**Tuning the effective hole mass of CdSn5S6 (Pm) by biaxial strain in the (010) plane**

The question addressed is which biaxial strain in the (010) plane gives CdSn5S6 (Pm) an effective hole mass of 0.467 mₑ to within 0.004 mₑ. The answer comes from a series of rVV10 calculations in the unnamed code. The available settings are -1.5, -0.75, 0, +0.75 and +1.5 %, and runs at any other setting are not possible.

The first run, at -1.5 %, gives 0.386 mₑ. With the starting setting at the edge of what is available and its result below the target, the search can only proceed in one direction. It moves to 0 %, where the calculation returns 0.429 mₑ. The linear estimate from the last two runs is about +1.33 %. Taking the nearest available setting, +1.5 %, the calculation gives 0.467 mₑ. The value is close enough to the target, and the workflow ends the search at this point.